The target is a bulk modulus of 54 GPa for AlAs (zinc blende), with a tolerance of 1 GPa. The share of As replaced by Sb is varied between runs, each calculated with PBEsol in VASP 6.6.1. At settings other than 0, 25, 50, 75 and 100 %, no runs could be done.

A first run is made at 75 %. It gives 58 GPa. The result exceeds the target, and one run alone does not show which way the setting should change. A second run at 100 % gives 54 GPa. This lies within the tolerance, and the search ends after two runs.